## Matching a wanted Young's modulus within crystals that contain gallium

This part records a search among 11 crystals that contain gallium for a Young's modulus of 64 GPa, within 10 GPa. Each candidate was calculated on its own with PET-MAD-S 1.6 in UPET. From earlier calculations I already have the formation energy of every candidate. They are listed here:

| candidate | formation energy (eV/atom) |
|---|---|
| AlGa5Sb3P3 (Cm) | −0.342 |
| YGa2N3 (Cm) | −0.879 |
| Al3Ga3P2N4 (Cm) | −0.791 |
| Y2Sc5GaN8 (P4/mmm) | −1.831 |
| AlGa4As2P3 (R3m) | −0.525 |
| Sc5GaN6 (C2/m) | −1.869 |
| Ga2InB3P3N3 (P31m) | −0.435 |
| Y6ZnGaC2 (Fm-3m) | −0.514 |
| AlGaInN3 (Pmm2) | −0.777 |
| GaIn4Sb2P3 (R3m) | −0.234 |
| LaGa3Au (I-4m2) | −0.707 |

Earlier results show that, among crystals that contain gallium, a higher formation energy mostly goes with a lower Young's modulus. This guided which candidate I tried next.

1. I started with AlGaInN3, whose Young's modulus came out as 245 GPa.
2. Since the result was too high, the next candidate needed a higher formation energy. I chose GaIn4Sb2P3, with −0.234 eV/atom, and got 66 GPa.

Since this result is within the tolerance, I stopped here. This is the crystal the search was for.